Here we look for the pressure at which the volume per atom of SiGe (P-6m2) equals 21.81 Å³, within 0.03 Å³, based on PBE calculations in GPAW 26.7.0. Runs are available only at the following settings: 0, 0.5, 1, 1.5 and 2 GPa.

A first run at 0 GPa yields 22.08 Å³. Going to 0.5 GPa is the natural next step, because the value is too high and pressure lowers the volume per atom. The run at 0.5 GPa gives 21.94 Å³. The last two runs, joined by a straight line, give an estimate of about 0.96 GPa. The next run therefore goes to 1 GPa, the nearest available setting, giving 21.80 Å³. That falls within the tolerance, which completes the search in three runs.